The aim was to find the biaxial strain in the (0001) plane at which the band gap of ScInO3 (P6_3/mmc) reached 2.27 eV, within 0.02 eV. This was done with PBEsol calculations in VASP. Only the settings -0.75, 0, +0.75 and +1.5 % were available for the runs.

The first run, at 0 %, gave 2.30 eV. The value was too high. Since one run alone did not show which way to go, a second run followed at -0.75 %, giving 2.40 eV.

That step moved away from the target, and a run on the other side, at +0.75 %, gave 2.21 eV. For 0 % and +0.75 %, two neighbouring settings, the results enclosed the target of 2.27 eV without either coming within the tolerance. I therefore recorded 0 % as the closest, with 2.30 eV. Along a straight line between the two results, the target was reached at about +0.25 %.